This section searches 16 crystals that contain scandium for a crystal with a mean nearest-neighbour distance of 2.251 Å, to within 0.020 Å. Each candidate in turn is calculated in MACE 0.3.16 with MACE-MPA-0+D3(BJ).

Each candidate's mean atomic mass is known beforehand and appears in the table below.

```
candidate          mean atomic mass (u)
LaSc2RuO6 (R3)                       43
LuSc2N3 (Immm)                       51
Sc2CdSnO6 (P-6m2)                    42
LiScNbAlO6 (Pm)                      27
ScBiTeO2 (I4mm)                      83
LaYSc2O6 (P-3m1)                     41
ScAlN2 (Pmmn)                        25
YScCO (P6_3mc)                       40
Sc2O3 (R-3)                          28
ScBiSb2Te6 (Pm)                     126
ScGaO3 (Cm)                          33
ScTiTaO6 (P4_2nm)                    41
ScZnGaO4 (Imma)                      35
Ba2ScTaO6 (Fm-3m)                    60
ScInN2 (Imma)                        47
Sc3Ga5N8 (I-4m2)                     37
```

Previous results for crystals that contain scandium indicate that a higher mean atomic mass mostly comes with a larger mean nearest-neighbour distance. Candidates are chosen with this in mind. A first calculation, for LaYSc2O6, yields a mean nearest-neighbour distance of 2.114 Å. Being too low, the value points to a higher mean atomic mass. Accordingly, LuSc2N3 (51 u) is calculated next, giving 2.254 Å. With this result inside the tolerance, the search among the crystals stops here.